In this exercise I search 10 crystals that contain germanium for a Young's modulus of 242 GPa, within 8 GPa, calculating one candidate at a time with SevenNet-0 in SevenNet. The table below lists the formation energy of each candidate, taken from earlier calculations.

```
candidate     structure  formation energy (eV/atom)
NiSiGe           P4/nmm                     −0.2940
Zr3Co3Si2Ge       P-62m                     −0.7528
Cd2SiGeO6            R3                     −1.7295
In2Pd3Ge           R-3m                     −0.4571
SiGe3N4O2            P1                     −0.8659
Ni2PdIrGe4           Pm                     −0.3758
Mg2Zn2SiGeO8       Imm2                     −2.1618
SiGeSn2O8          Cmmm                     −1.8394
CaLuAl4Ge4         P2/m                     −0.3924
Mg2SiGeO6            R3                     −2.4353
```

For crystals that contain germanium, a higher formation energy has mostly gone with a lower Young's modulus in earlier results, and this guides my choice. The first candidate is Cd2SiGeO6, and its Young's modulus comes out as 128 GPa. Since the value is too low, I move to Mg2SiGeO6, whose formation energy is lower at −2.4353 eV/atom. The result is 239 GPa. This is the crystal I was after, which ends the search.